The aim here is to find the strain along [001] under uniaxial stress at which the density of MnFeCo2Ni4 (Pmm2) reaches 8.472 g/cm³, within 0.005 g/cm³. This is done with calculations using MEAM in LAMMPS 22 Jul 2025. Calculations can only be carried out at the following settings: 0, +1.2, +2.4 and +3.6 %.

The first run, at 0 %, gives 8.530 g/cm³. The current result is too high. From physics it is known that stretching a crystal usually lowers its density. Following this, the next run used +2.4 % and gave 8.470 g/cm³. This result is close enough to the target of 8.472 g/cm³, and the search stops after two runs.